This search looks for the pressure at which the maximum zone-centre phonon frequency without LO shift of Si3GeSn2 (I-4m2) hits 370.95 cm⁻¹ to within 1.00 cm⁻¹, using PBE as implemented in CP2K. Only 0, 1, 2 and 3 GPa are available as settings for a run.

Starting point: 0 GPa, which gives 357.14 cm⁻¹. Because the first run already used an extreme setting and its value was too low, the search can only move in one direction. We tried 2 GPa next, which gives 368.09 cm⁻¹.

The last step went the right way but not far enough, so we go further, to 3 GPa. It gives 373.10 cm⁻¹. We stop here with no setting that works. The results for 2 GPa and 3 GPa lie on either side of 370.95 cm⁻¹, and these two settings are next to each other, so there is nothing in between to try. Neither is within the tolerance. The closest is 3 GPa, giving 373.10 cm⁻¹, and a straight line between the two results crosses the target at about 2.6 GPa.